On the strain along [001] under uniaxial stress required for a given transverse strain of MgScNO (P4/mmm)

The question considered here is which strain along [001] under uniaxial stress gives MgScNO (P4/mmm) a transverse strain of 0.56 %, to within 0.05 %. It is answered with PET-MAD-S 1.6 calculations carried out in UPET 0.3.1. The set of settings at which calculations were possible is limited to -2.4, -1.2, +1.2 and +2.4 %.

The search begins at +2.4 %, where the value obtained is -0.47 %.

The search has so far produced a value that is too low. As a crystal that is stretched in one direction usually shrinks across it, the next run is made at +1.2 %, which returns -0.24 %.

On a linear estimate from the last two points, the target should be reached at roughly -3.0 %. At -2.4 %, the nearest setting available, the calculation gives 0.55 %.

The target is thus reached within the tolerance, and the search ends here.